**Adjusting biaxial strain in the (001) plane to reach a chosen elastic constant C12 in GaInP2 (P-4m2)**

The question was at which biaxial strain in the (001) plane the elastic constant C12 of GaInP2 (P-4m2) came to 31.6 GPa, within 0.4 GPa. This was answered by PBEsol calculations in Quantum ESPRESSO. We could run the calculations at -1.5, 0, +1.5 and +3 %, and at no other settings.

The first run, at +1.5 %, gave 28.1 GPa.

Since the value was too low and one run gave no direction, the next run was placed at +3 %. Result: 26.5 GPa.

A straight line through the last two runs reached the target at about -1.8 %. The nearest available setting was -1.5 %, which gave 34.5 GPa.

From a straight line through the last two points, the target lay at about +0.1 %. At 0 %, the nearest available setting, the result was 31.4 GPa.

The result lay within the tolerance, so the search stopped there.

Each run described above is listed here in the order it was done.

| strain (%) | C12 (GPa) |
|---|---|
| 1.5 | 28.1 |
| 3 | 26.5 |
| -1.5 | 34.5 |
| 0 | 31.4 |